This search finds the pressure that brings the lattice parameter a of Al2In2S3O3 (R3) to 5.691 Å, with a tolerance of 0.008 Å. All runs were done with MACE-MPA-0 in MACE. Only the settings 0, 5, 10 and 15 GPa can be used here, so any value in between has to be judged from these runs.

Run 1 is at 10 GPa and yields 5.642 Å. The current value is too low, and pressure usually shortens the lattice parameters. This points to 5 GPa as the next setting. The run gives 5.689 Å. This is acceptably close to the target of 5.691 Å, so the search is complete.